Biaxial strain in the (001) plane and the band gap of Ba2HfTiO6 (P4/mmm)

For Ba2HfTiO6 (P4/mmm), the question is which biaxial strain in the (001) plane gives a band gap of 4.125 eV within 0.006 eV. Each run is a HISS calculation in the unnamed code. Calculations are available only at -1.5, -0.75, 0, +0.75 and +1.5 %.

The search begins at 0 % with a result of 4.103 eV. Below target, direction unknown: a run at +1.5 % gives 4.026 eV. By linear estimate from the last two runs, the target lies near -0.43 %. The run at -0.75 %, the closest setting available, gives 4.125 eV. The result meets the target of 4.125 eV within the tolerance. The search is complete.